### The band gap of crystals of space group P-3m1: selection of a crystal with the wanted value

The band gap is calculated with r2SCAN+D3(BJ) in the unnamed code for one candidate at a time, until one of 11 crystals of space group P-3m1 gives 5.850 eV within 0.200 eV. Each candidate is listed below together with its known mean atomic mass.

| candidate | mean atomic mass (u) |
|---|---|
| Hf3CN2 | 96 |
| ZrSnTe4 | 120 |
| Hf2SeS3 | 89 |
| ZrSnSe4 | 88 |
| Pt3SnS8 | 80 |
| WSeS | 98 |
| ZrSnS4 | 56 |
| LaLuAl2O6 | 46 |
| Nb3SnS8 | 54 |
| AlInCu2S4 | 50 |
| Mg2SiO4 | 20 |

Earlier results for crystals of space group P-3m1 show that those with a higher mean atomic mass mostly have a smaller band gap. This is used to guide the choice of candidates. ZrSnS4 is calculated first, giving 1.244 eV. The result is too low. Mg2SiO4, whose mean atomic mass is lower at 20 u, follows and gives 5.723 eV. The crystal sought is thus identified after two runs.